We look among 10 films with (100) faces that contain oxygen for one with an ionisation energy of 7.21 eV, within 0.10 eV. The ionisation energy is calculated with HSE06@PBE in GPAW, one candidate after another. The atomic positions and cell shapes had already been relaxed with PBEsol before the present calculations. The table below lists the band gap of each candidate, as known from earlier calculations.

```
candidate,crystal structure,film,band gap (eV)
Hf5S2O8(100),–,"12 Å, S at the surface",2.665
ZrHfO4(100),Cmmm,13.7 Å,5.633
ZrSiO4(100),I-4m2,7.4 Å,4.906
Al2O3(100),C2/m,11.5 Å,6.220
Hf5Se2O8(100),–,"12 Å, Se at the surface",1.303
Zr3S2O4(100),–,"8 Å, S at the surface",2.524
AlPO4(100),I-4,7.6 Å,5.598
Mg2SiSnO6(100),–,"10 Å, Sn at the surface",4.177
K2HgO2(100),I4/mmm,3.9 Å,3.242
Zn2GeSn2O8(100),C2/m,15.6 Å,3.445
```

Earlier results for films with (100) faces that contain oxygen show that those with a larger band gap mostly have a higher ionisation energy. We use this to guide the choice among the candidates.

Our first calculation is for Mg2SiSnO6(100), and the result is 7.81 eV. We are above the target, so a crystal with a smaller band gap comes next. For Zn2GeSn2O8(100), with 3.445 eV, the value is 8.64 eV. Here the rule of thumb fails, since Zn2GeSn2O8(100) lies further from the target than before. Other factors besides the band gap play a part, and the search continues. We are above the target, so a crystal with a smaller band gap comes next. For Zr3S2O4(100), with 2.524 eV, the value is 7.17 eV. Since the result falls within the tolerance, the search ends with this crystal.